# Finding the biaxial strain in the (100) plane that gives W4TeSe7 (Cm) a chosen in-plane stress

The in-plane stress of W4TeSe7 (Cm) is to be brought to 4.73 GPa, within 0.50 GPa, by choosing the biaxial strain in the (100) plane. PET-OMat-S+D3(BJ) calculations in UPET are used. Calculations are available only at -2.4, -1.2, +1.2 and +2.4 %.

The first run, at +1.2 %, gives 2.41 GPa. The last result was too low. In general, more stretching needs more tensile stress. This led to +2.4 % as the next setting, with a result of 4.68 GPa. This is within the tolerance, and the search ended.